We look for the pressure that brings the lattice parameter c of YCuSO (Pmm2) to 3.822 Å, within 0.020 Å, using AM05+U calculations in VASP. The accessible settings are limited to 0, 5, 10, 15 and 20 GPa.

At 20 GPa the first run gives 3.746 Å.

10 GPa is chosen next, because the value is too low and pressure usually shortens the lattice parameters. It gives 3.893 Å.

The last two runs give a linear estimate of about 14.8 GPa. At 15 GPa, the nearest available setting, the result is 3.815 Å.

The target 3.822 Å is met within the tolerance, and the search ends.